The question for this entry: at which strain along [0001] under uniaxial stress does the mean nearest-neighbour distance of Co2Cu2PtIr (P3m1) reach 2.554 Å, within 0.001 Å? We answer it with SevenNet-l3i5 calculations in SevenNet. The setup allows runs at 0, +0.5, +1 and +1.5 % and at nothing in between.

Starting point: 0 %, which gives 2.542 Å.

Our last value was too low, and since stretching a crystal usually moves its atoms apart, we know where to look next. The run at +0.5 % gives 2.546 Å.

A linear estimate from the last two runs points to about +1.50 %. We run at the closest available setting, +1.5 %, and get 2.554 Å.

That is within the tolerance, so the search ends here.